Determination of the biaxial strain in the (0001) plane at which HfSeS (P3m1) attains a prescribed volume per atom

For HfSeS (P3m1), the biaxial strain in the (0001) plane is sought at which the volume per atom amounts to 20.877 Å³, with a tolerance of 0.100 Å³. Calculations with LDA in the unnamed plane-wave code serve to find it. The settings open to calculation are restricted to -3, -1.5, 0, +1.5 and +3 %.

The starting point is 0 %, for which 22.023 Å³ is found. Because the current result is too high and stretching a crystal usually gives it more volume, the search proceeds to −3 %. The value found there is 20.941 Å³. This is within the tolerance, and the search ends.